Here we're looking for the strain along [0001] under uniaxial stress that gives Te (P3_121) a uniaxial stress of −0.36 GPa, within 0.04 GPa. The calculations are done with r2SCAN in the unnamed plane-wave code. We can only run it at -1, -0.5, +0.5 and +1 %, so those are the settings to pick from.

Our first run is at +1 %, and it comes out at 0.39 GPa.

The value so far is too high, and we know that more stretching needs more tensile stress. That points us to −0.5 %, which gives −0.19 GPa.

From a straight line through the last two runs, the target should be around −0.94 %. We run at −1 %, the nearest available setting, and get −0.37 GPa.

This result meets the target within the tolerance, and with three runs made, we're finished.